**Search among crystals of three elements by minimum direct gap**

Among 10 crystals of three elements, the aim is a minimum direct gap of 1.70 eV within 0.10 eV. Candidates are calculated one after another with PBE in VASP. With r2SCAN, the crystal structures had been relaxed prior to the calculations reported here. Below, each candidate appears with its known mean atomic mass.

```
candidate  structure  mean atomic mass (u)
ZnIn2Se4        Aem2                  87.3
MgZnO2          R-3m                  30.4
CaWO4         I4_1/a                  48.0
SiGeO4          Fmmm                  27.5
MgTi2O5         Cmcm                  25.0
Y2Si2O7       P2_1/c                  31.5
SnSiO4          Fmmm                  35.1
Si2Ge3Sn       I-4m2                  65.5
TaNbO5          Cmmm                  50.6
Al5BN6          P3m1                  19.1
```

For crystals of three elements, earlier results point to a trend: a higher mean atomic mass mostly comes with a smaller minimum direct gap. The choice of candidates follows it. First comes Si2Ge3Sn, whose minimum direct gap comes out as 0.20 eV. This is too low, so a crystal with a lower mean atomic mass comes next: CaWO4, whose mean atomic mass is 48.0 u. It gives 4.02 eV. From a linear estimate through the last two results, the target lies near a mean atomic mass of 58.6 u. The closest remaining candidate is TaNbO5, at 50.6 u, which gives 1.32 eV. For a target of 1.70 eV, the expected mean atomic mass range is 48.0 u to 50.6 u, given the results so far and the rule that steered the search. Among the candidates not yet tried, none lies in it. The closest computed value is 1.32 eV, belonging to TaNbO5.